The aim here is to find, among 11 crystals of space group R-3m, one with an elastic constant C11 of 112.2 GPa to within 10.0 GPa. Each candidate gets its own PET-OMat-S calculation in UPET, one after the other. For each candidate, the mean nearest-neighbour distance is known from calculations done before. The values are:

<table>
<tr><th>candidate</th><th>mean nearest-neighbour distance (Å)</th></tr>
<tr><td>Sc3N2</td><td>2.207</td></tr>
<tr><td>Na2MgMn3O8</td><td>1.990</td></tr>
<tr><td>Hg2TeS</td><td>2.893</td></tr>
<tr><td>Al7Ag</td><td>2.825</td></tr>
<tr><td>CoNi2Cu</td><td>2.472</td></tr>
<tr><td>CdPb3Se2S2</td><td>2.966</td></tr>
<tr><td>NaInTe2</td><td>3.094</td></tr>
<tr><td>TiMoN2</td><td>2.126</td></tr>
<tr><td>Li4InAgSi2</td><td>2.664</td></tr>
<tr><td>TaNbCN</td><td>2.205</td></tr>
<tr><td>Cu3Ru</td><td>2.568</td></tr>
</table>

In earlier results for crystals of space group R-3m, those with a larger mean nearest-neighbour distance have tended to show a lower elastic constant C11, and we use that to choose the next candidate.

The search opens with CoNi2Cu. Its elastic constant C11 is 322.8 GPa. The value is too high, so we went for CdPb3Se2S2, which has a larger mean nearest-neighbour distance of 2.966 Å. It gives 68.7 GPa. The straight line through the last two results reaches the target at a mean nearest-neighbour distance of about 2.881 Å, so Hg2TeS, with 2.893 Å, is next. It comes out at 68.3 GPa. The result for Hg2TeS moved away from the target, against the rule of thumb, so the mean nearest-neighbour distance is not all that matters. We carry on with the search. To bring the value up to the target, we chose a crystal with a smaller mean nearest-neighbour distance, namely Al7Ag at 2.825 Å. The result is 110.1 GPa. That does it. Al7Ag gives 110.1 GPa, which meets the target of 112.2 GPa, after four runs in total.